**Finding a target density among crystals that contain hafnium**

One candidate at a time, the density of 11 crystals that contain hafnium is calculated with PBEsol in Quantum ESPRESSO 7.5 until one comes to 7.77 g/cm³, within 0.30 g/cm³.

Each candidate's mean atomic mass is available in advance, as listed here.

<table>
<tr><th>candidate</th><th>mean atomic mass (u)</th></tr>
<tr><td>HfTi2VSi4 (Pmm2)</td><td>54.7</td></tr>
<tr><td>HfB2 (P6/mmm)</td><td>66.7</td></tr>
<tr><td>HfGeO4 (I4_1md)</td><td>52.5</td></tr>
<tr><td>HfCoNiSi2 (F222)</td><td>70.5</td></tr>
<tr><td>HfTa2C3 (P-3m1)</td><td>96.1</td></tr>
<tr><td>BaHfGe2O7 (Imma)</td><td>52.1</td></tr>
<tr><td>HfTa2C3 (Cmcm)</td><td>96.1</td></tr>
<tr><td>HfTi3O8 (C222)</td><td>37.5</td></tr>
<tr><td>ZrHfTi2Pb4O12 (I4mm)</td><td>69.3</td></tr>
<tr><td>HfMoC2 (P4/mmm)</td><td>74.6</td></tr>
<tr><td>ScHf2AlO7 (C2)</td><td>49.2</td></tr>
</table>

For crystals that contain hafnium, previous results link a higher mean atomic mass to a higher density in most cases, which informs the next choice.

The first candidate is HfTi3O8, with a calculated density of 5.20 g/cm³. This is too low, so the next candidate has a higher mean atomic mass: HfGeO4, with 52.5 u. It gives 7.92 g/cm³. It matches the target of 7.77 g/cm³. Search complete after two runs.